Which of 9 crystals of three elements has a minimum direct gap of 3.07 eV, within 0.20 eV? We calculate the minimum direct gap one candidate at a time with PBE in CP2K. We took structures that had already been relaxed with r2SCAN. For every candidate, the mean atomic mass is already known and listed here.

```
candidate,mean atomic mass (u)
HfSnO4 (I4_1/amd),60
AlPO4 (P3_121),20
ZrSiO4 (P4/nbm),31
ScIn2N3 (Cmc2_1),53
TaNbS5 (P1),62
SiGeO4 (P321),27
Ba4Nb2O9 (P-3m1),59
LuPO4 (I4_1/amd),45
BaSrF4 (P4/nmm),50
```

In earlier results for crystals of three elements, mean atomic mass and minimum direct gap mostly move in opposite directions: a higher mean atomic mass tends to mean a smaller minimum direct gap.

For HfSnO4, the first candidate, we obtain 2.72 eV.

The value falls short, so we look for a lower mean atomic mass. Ba4Nb2O9 has 59 u and gives 3.01 eV.

This is close enough, so the search ends with this crystal after two runs.